Calculations with rVV10 in the unnamed plane-wave code were made to find at which biaxial strain in the (0001) plane the maximum zone-centre phonon frequency without LO shift of Sn3TeSe5 (R3) would come to 200.5 cm⁻¹, with a tolerance of 0.9 cm⁻¹. Only the settings -1.5, -0.75, 0, +0.75 and +1.5 % were open to calculation.

The first run, at 0 %, gave 209.1 cm⁻¹.
The value was too high. Since one run alone did not indicate the direction, a second one followed at +0.75 %, giving 204.9 cm⁻¹.
A straight line through the last two runs reached the target at about +1.54 %. The nearest available setting was +1.5 %, which gave 200.8 cm⁻¹.
Since the value was within the tolerance, the search concluded, having required three runs in all.